The question is at which share of Pb replaced by Zn the volume per atom of PbS (rock salt) reaches 22.448 Å³, within 0.500 Å³. Calculations with PBEsol in Quantum ESPRESSO answer it. No runs can be made at settings other than 0, 25, 50, 75 and 100 %.

The first run is made at 0 %. It gives 25.631 Å³. The first run used a setting at one end of the range. Its result was too high. Only settings on one side now remain. The next run uses 25 %. It gives 23.507 Å³. The direction was right. The step was too short. A run at 50 % follows and gives 21.104 Å³. Between 25 % and 50 % there is no further setting. Their results enclose the target of 22.448 Å³. Each result is outside the tolerance. The nearest is 25 %. It gives 23.507 Å³. The target would be reached at about 36 % on a straight line.